## Finding the share of Ge replaced by Si that gives GeO2 (P4_12_12) the wanted static permittivity

At what share of Ge replaced by Si does GeO2 (P4_12_12) reach a static permittivity of 4.34, within 0.08? To find out, I run calculations with PBE in VASP. The setup allows runs at 0, 25, 50, 75 and 100 %, with no settings in between or beyond these.

The run at 0 % comes out at 5.68.

The starting point was the extreme setting, and the value it produced was too high. Because no setting lies further out, the remaining candidates are all on one side. Running 50 % gives 4.79.

Linearly, the last two runs point to about 75 %. The run at 75 %, as close as the settings allow, gives 4.39.

This meets the target of 4.34 within the tolerance, which ends the search.